Zr4HfTiN6 (Cm): the share of N replaced by Se that gives a lattice parameter b of 3.150 Å within 0.003 Å is sought. Each run uses PET-MAD-S 1.6 in UPET. Runs are possible only at 0, 5.56, 8.33 and 16.67 %.

At 8.33 % the result is 3.177 Å. Above target. One run does not show which way to go, so 0 % is tried next: 3.112 Å. A straight line through the last two runs reaches the target near 4.9 %. Nearest available setting 5.56 % gives 3.151 Å. This result is close enough to 3.150 Å, and the search ends.

The table below lists every run from this entry in order of execution.

| share replaced (%) | b (Å) |
|---|---|
| 8.33 | 3.177 |
| 0 | 3.112 |
| 5.56 | 3.151 |